The task in this exercise is to find the biaxial strain in the (100) plane that brings the mean nearest-neighbour distance of Co2NiRuSi8 (C2/m) to 2.3470 Å, to within 0.0010 Å, using PET-OMat-S as implemented in UPET. Calculations are available only at the following settings: -2, -1, 0, +1 and +2 %.

The first run, at −1 %, gives 2.3261 Å.

So far the result is too low. We know that stretching a crystal usually moves its atoms apart. Following that, the next run uses +1 % and yields 2.3395 Å.

Fitting a straight line to the last two results puts the target at roughly +2.1 %. Running at +2 %, the nearest setting, gives 2.3475 Å.

Here the result meets the target within the tolerance, and the search is complete after three runs.